# Tuning the band gap of WMo3SeS7 (P3m1) through the biaxial strain in the (0001) plane

To find the biaxial strain in the (0001) plane at which WMo3SeS7 (P3m1) attains a band gap of 1.071 eV, within 0.010 eV, we performed a series of HSE06@PBE calculations with GPAW 26.7.0. Structural relaxation had been carried out separately with PBE+D3(BJ) before the properties were computed. Since runs are possible only at -1, 0, +1 and +2 %, the answer is restricted to these values.

At -1 %, the initial run gives 1.102 eV. With the first run at the edge of the range giving too high a value, the search could continue in one direction only, and the run at +1 % then gave 1.015 eV. Drawing a straight line through the last two points suggests that the target is reached at roughly -0.3 %. At the nearest available setting, 0 %, the calculation yields 1.071 eV. This value lies within the tolerance, so the search was complete after three runs.